Among 10 crystals that contain caesium, one with a band gap of 8.59 eV is sought. The tolerance is 0.20 eV. Candidates are calculated one after another with HSE06@PBE in GPAW. Before these calculations, all structures were relaxed with PBE. The following table gives the mean atomic mass of each candidate, known beforehand.

```
candidate          mean atomic mass (u)
Cs4RbF5 (C2/m)                     71.2
Cs4PbI6 (R-3c)                    136.4
Cs6Cl4O (R-3c)                     86.8
CsRbMg2F6 (P-6m2)                  38.1
CsLiTa2O6 (Amm2)                   59.8
CsTlI2 (P-3m1)                    147.8
Cs2IF (R-3m)                      102.9
CsBiF6 (R-3)                       57.0
Cs2CdAu4S4 (Ibam)                 117.7
CsGaS2 (C2/c)                      66.7
```

Among crystals that contain caesium, a higher mean atomic mass mostly goes with a smaller band gap. The search uses this to pick candidates.

1. Cs6Cl4O is calculated first. It gives 3.34 eV.
2. The result is too low. So the search turns to a lower mean atomic mass. The choice is CsRbMg2F6, at 38.1 u. Its result is 8.55 eV.

The result matches the target of 8.59 eV within the tolerance. The search ends with this crystal.